**Matching a required band gap among films that contain fluorine**

Among 8 films that contain fluorine, one with a band gap of 7.6 eV, within 0.2 eV, is sought. Calculations use HSE06 in the unnamed plane-wave code, one candidate per run.

Earlier calculations provide the following mean nearest-neighbour distances for the candidates.

| candidate | crystal structure | film | mean nearest-neighbour distance (Å) |
|---|---|---|---|
| Ca2SF2(11-20) | P-3m1 | 9.7 Å | 2.3855 |
| BaAgSeF(100) | P4/nmm | 6.5 Å | 2.5822 |
| Sr2NF(001) | Fd-3m | 5.3 Å | 2.4825 |
| CaF2(311) | fluorite | 11.4 Å | 2.2418 |
| SrGeF6(110) | Fm-3m | 5.9 Å | 1.8598 |
| BaMgF4(010) | Cmc2_1 | 14.6 Å | 2.0785 |
| BaNiF6(11-20) | R-3m | 7.3 Å | 1.8873 |
| La2SeNF(010) | C2/m | 8.1 Å | 2.3988 |

Earlier results for films that contain fluorine mostly pair a larger mean nearest-neighbour distance with a smaller band gap. The next candidate is chosen on that basis.

1. BaMgF4(010) is calculated first and gives 8.5 eV.
2. The result is above target. Next is Ca2SF2(11-20), with a larger mean nearest-neighbour distance of 2.3855 Å, giving 3.9 eV.
3. The result is below target. Next is CaF2(311), with a smaller mean nearest-neighbour distance of 2.2418 Å, giving 7.5 eV.

The target is met within the tolerance, and this crystal ends the search.